Looking through single layers to match a required ionisation energy

The question was which of 12 single layers would reach an ionisation energy of 5.5 eV, to within 0.1 eV. To answer it, the ionisation energy was calculated for one candidate after another with PBEsol, using VASP.

For each candidate, the band gap was known from earlier calculations. The values were as follows.

| candidate | band gap (eV) |
|---|---|
| Zr2Hf4Se11S | 0.4 |
| PbPS3 | 2.1 |
| ZnGeCl6 | 2.7 |
| Ge4TeSe2S | 0.9 |
| MgNiCl4 | 1.1 |
| ZrF2 | 1.6 |
| LiIO4 | 2.5 |
| CaHBr | 4.1 |
| ZrHf4SnS12 | 0.7 |
| Hf3TeSe2S3 | 0.4 |
| CdS | 0.8 |
| Zr2HfSnO8 | 2.7 |

For single layers, earlier results had shown that a larger band gap mostly went with a higher ionisation energy. The next candidate was chosen with this in mind.

The first candidate was Zr2HfSnO8, with a calculated ionisation energy of 8.0 eV. To bring the value down, a candidate with a smaller band gap was needed. The choice was ZrHf4SnS12, at 0.7 eV, and its result was 6.4 eV. Because the result was too high, the search turned to a smaller band gap. Zr2Hf4Se11S, with a band gap of 0.4 eV, gave 5.5 eV. This matched the target of 5.5 eV, and the search was stopped.